For WMoO4 (P-6m2), we seek the biaxial strain in the (0001) plane that brings the volume per atom to 11.30 Å³, allowing a deviation of 0.03 Å³. The values come from VASP calculations with PBE+D3(BJ). Calculations are available at -3, -2, -1 and 0 % and at no other settings.

A first calculation is made at 0 % and returns 11.50 Å³. It is known that stretching a crystal usually gives it more volume. Given a value that is too high, the search turns to −2 %, where the result is 11.12 Å³.

A linear estimate from the last two results puts the target near −1.1 %. The closest setting that can be used is −1 %, where the result is 11.31 Å³. Since this falls within the tolerance, the search is complete.

In the table below, the runs are listed once more, in the order in which they were performed.

| strain (%) | volume per atom (Å³) |
|---|---|
| 0 | 11.50 |
| −2 | 11.12 |
| −1 | 11.31 |